Suppose a band gap of 8.73 eV is required, within 0.30 eV. Which of 15 crystals that contain lithium provides it? We calculate candidates one at a time, using VASP with r2SCAN+D4. These values were computed on structures relaxed beforehand with PBE. Already available for each candidate is its mean atomic mass, as listed here.

```
candidate        structure  mean atomic mass (u)
Na2Li2TeSe3           P3m1                    53
LiAg2          cubic Laves                    74
Li2SO4              P2_1/c                    16
Li4GaIn3Se8            R3m                    67
KLi2AuO2              Imm2                    47
LiGaSeS               P3m1                    47
Li4GaTl3Se8            R3m                    84
NaLi2Ga3Se3S3         P31m                    48
Li2Au3Cl6             C2/m                    74
Na2Li2Se3S            P3m1                    41
Na2LiGa3Se3S3         P31m                    50
Na2Li2Se3O            P3m1                    39
CaLiAlF6             P-31c                    21
Li2Au3H6              C2/m                    56
LiMgAlF6             P-31c                    19
```

Here we rely on earlier results for crystals that contain lithium, in which a higher mean atomic mass mostly goes together with a smaller band gap.

We begin with Li2Au3Cl6 and obtain 0.00 eV. Too low, then. Next is LiMgAlF6, whose mean atomic mass of 19 u is lower, and it yields 8.53 eV. That result matches the target of 8.73 eV, and the search stops after two runs.